## ZrWMo4N6 (P3m1) and the strain along [1-100] under uniaxial stress needed for a target volume per atom

To find where the volume per atom of ZrWMo4N6 (P3m1) comes to 10.07 Å³, within 0.02 Å³, we vary the strain along [1-100] under uniaxial stress and calculate each setting with PBEsol in VASP 6.6.1. Only the settings -3, -1.5, 0, +1.5 and +3 % are available for calculation.

A first calculation at +1.5 % yields 10.23 Å³. The current value is too high. It is known that stretching a crystal usually gives it more volume, so the search shifts to 0 % and finds 10.16 Å³. A linear estimate from the last two results points to about -1.9 %. We run the closest setting, -1.5 %, and get 10.08 Å³. The value falls inside the tolerance around the target, which ends the search after three runs.